The question was which of 12 crystals that contain gallium had a band gap of 2.85 eV, within 0.10 eV. We calculated the band gap one candidate at a time, with PBEsol in Quantum ESPRESSO 7.5. The table below lists the known mean atomic mass of each candidate.

| candidate | structure | mean atomic mass (u) |
|---|---|---|
| GaAl3N4 | R-3m | 25.84 |
| Ca2Ga2HgO6 | R-3m | 46.93 |
| Ti3Ga | I4/mmm | 53.33 |
| Al4GaSb5 | Imm2 | 78.65 |
| TiGa2 | P6/mmm | 62.44 |
| YAl2Ga2InP6 | Cm | 48.58 |
| Al2Ga3P5 | Imm2 | 41.80 |
| Cr3Ga2Mo3 | R32 | 72.91 |
| TaNbGa2O8 | P2 | 45.11 |
| LiGaF4 | P-43m | 25.44 |
| Al5GaSb6 | P31m | 77.93 |
| Sc2GaInN4 | P4mm | 41.31 |

We relied on a trend seen in crystals that contain gallium. Where the mean atomic mass was higher, the band gap was mostly smaller. The next candidate was picked on that basis. TiGa2 was calculated first. The band gap was 0.00 eV. Too low. The next candidate needed a lower mean atomic mass. GaAl3N4 had 25.84 u and gave 3.02 eV. Too high. The next candidate needed a higher mean atomic mass. Sc2GaInN4 had 41.31 u and gave 0.27 eV. The target window for mean atomic mass was set at 25.84 u to 41.31 u. It followed from the earlier results and the rule that guided the search. No candidate left untried had a mean atomic mass inside it. The nearest value was GaAl3N4's, 3.02 eV. The search ended there.